Here we look for the biaxial strain in the (001) plane at which the maximum zone-centre phonon frequency without LO shift of MgZnO2 (Cm) equals 533.5 cm⁻¹, within 1.0 cm⁻¹, based on PBEsol calculations in VASP. Runs are available only at the following settings: -1.5, -0.75, 0, +0.75 and +1.5 %.

Starting at 0 %, the calculation gives 545.8 cm⁻¹. Too high so far. To find out which way to move, a second run is done at +1.5 %, with a result of 534.1 cm⁻¹. The result lies within the tolerance, and the search is finished.